This entry tracks a search over biaxial strain in the (100) plane for Cu3SbS4 (I-42m). The target is a strain normal to the plane of −3.6 % within 0.4 %, and each run uses LDA in CP2K. Of all possible settings, only -3, -1.5, +1.5 and +3 % can be used in a run.

First run at +1.5 %: −2.0 %.

Because a crystal that is stretched in a plane usually gets thinner across it, a value that is too high means stepping toward +3 %. Result: −3.9 %. Close enough to −3.6 %. Done after two runs.